To find at which biaxial strain in the (010) plane the density of Ti3VSi4 (Pmmm) comes to 4.481 g/cm³, within 0.010 g/cm³, we ran calculations with PBE in Quantum ESPRESSO 7.5. The available settings are limited to -3, -1.5, 0, +1.5 and +3 %, and no runs are possible between or beyond them.

The first run, at -1.5 %, gives 4.540 g/cm³. So far the result is too high. It is known that stretching a crystal usually lowers its density, and this points to +1.5 % as the next setting. That run gives 4.433 g/cm³. Drawing a straight line through the last two results gives about +0.2 % for the target. The closest setting that can be run is 0 %. It gives 4.479 g/cm³. That is within the accepted range of the target, so the search finishes here.

For reference, all runs are collected in the following table in the order they were made.

```
strain (%)  density (g/cm³)
-1.5                  4.540
1.5                   4.433
0                     4.479
```